A crystal with a chosen ionisation energy among films that contain potassium

To identify which of 10 films that contain potassium has an ionisation energy of 5.4 eV within 0.2 eV, we calculate the candidates one at a time with PBE0@PBE in GPAW 26.7.0. All crystal structures are relaxed beforehand with r2SCAN.

For each candidate, the band gap is known from earlier calculations and appears in the table below.

| candidate | crystal structure | film | band gap (eV) |
|---|---|---|---|
| K2Zn6O7(100) | P4_2/mnm | 10.8 Å | 3.51 |
| KHF2(100) | I4/mcm | 8.4 Å | 9.67 |
| KInS2(11-20) | R-3m | 7.9 Å | 4.11 |
| KCl(110) | CsCl type | 7.9 Å | 6.16 |
| K4HgP2(11-20) | R-3m | 5.6 Å | 1.78 |
| KBiS2(11-20) | R-3m | 12.3 Å | 3.24 |
| KHgS(001) | C2/m | 14.2 Å | 2.38 |
| KClO3(010) | P2_1/m | 5.6 Å | 7.68 |
| KNO3(11-20) | R3m | 8.3 Å | 6.07 |
| K2HBrO(100) | P2_1/m | 6.3 Å | 5.54 |

Earlier results for films that contain potassium show that those with a larger band gap mostly have a higher ionisation energy, and this trend guides the choice among the candidates. We start with K4HgP2(11-20), whose ionisation energy comes out at 2.9 eV. Since the result is too low, the next candidate has a larger band gap. For KInS2(11-20) (4.11 eV), we obtain 6.3 eV. The straight line through the last two results meets the target at a band gap of about 3.49 eV, so K2Zn6O7(100), with 3.51 eV, comes next. It gives 6.8 eV. For K2Zn6O7(100), the value departs from the target instead of approaching it, so band gap only partly guides the choice. We proceed with further candidates. To bring the value down, we select KHgS(001), whose band gap of 2.38 eV is smaller, and obtain 3.9 eV. A linear estimate from the last two points suggests a band gap near 2.96 eV. The closest remaining candidate is KBiS2(11-20), at 3.24 eV, giving 5.3 eV. The result identifies this crystal as the one sought.